The question is at which strain along [110] under uniaxial stress the band gap of ZnSe2 (Pa-3) comes to 0.659 eV, within 0.009 eV. The runs use PBEsol in VASP 6.6.1. The choice of setting is limited to -3, -2, -1 and 0 %.

The first run, at 0 %, gives 0.678 eV.

Run 1 was at an end of the available range. The value was too high. The search continues on the one remaining side. Setting -2 % gives 0.584 eV.

The target falls between the runs at -2 % and 0 %. The run at -1 % lies between them. It gives 0.633 eV.

The search ends without a match. The target 0.659 eV lies between the results for -1 % and 0 %. These are neighbouring settings. Both results miss the tolerance. Setting 0 % comes closest, at 0.678 eV. Linear interpolation gives about -0.4 %.